**Determination of the share of N replaced by S required for a given lattice parameter a of InN (zinc blende)**

Calculations with PET-MAD-S 1.6, carried out in UPET, are used to find the share of N replaced by S at which InN (zinc blende) has a lattice parameter a of 5.0379 Å, to within 0.0100 Å. At settings other than 0, 6.25, 12.5 and 25 %, no runs could be done.

The first run, at 12.5 %, gives 5.1010 Å.

As the value is too high and its dependence on the setting is not yet known, a second calculation is performed at 6.25 %. It yields 5.0434 Å. This result is close enough to the target of 5.0379 Å, so the search stops here, after two runs in total.